The target is a maximum zone-centre phonon frequency without LO shift of 646.38 cm⁻¹, with a tolerance of 40.00 cm⁻¹, among 12 crystals that contain barium. Each candidate is calculated in turn with SevenNet-0 in SevenNet 0.13.0. The table below lists the bulk modulus of each candidate, taken from earlier calculations.

```
candidate                  bulk modulus (GPa)
Ba3InO (Pm-3m)                             42
Ba2LiScO4 (P4/mmm)                         67
BaSrTa2O6 (Fm-3m)                         171
BaInH3 (cubic perovskite)                  32
Ba3Mg2HgB3O9F3 (R3)                        70
Ba2TiTaO6 (Fm-3m)                         154
Ba3Mg2CdB3O9F3 (R3)                        75
BaPbO3 (cubic perovskite)                  98
Ba2ZrTaO6 (Fm-3m)                         151
Ba3SeO2 (P-3m1)                            55
BaZnNF (P4/nmm)                            63
BaSrRu2O6 (Imm2)                          143
```

For crystals that contain barium, earlier results suggest that the maximum zone-centre phonon frequency without LO shift is mostly higher where the bulk modulus is higher. Candidates are chosen with this in mind.

For BaSrTa2O6, the first candidate, the result is 750.92 cm⁻¹.

Too high. The search turns to Ba2TiTaO6, whose bulk modulus of 154 GPa is lower, and finds 640.72 cm⁻¹.

This crystal is the one that was looked for, found after two runs.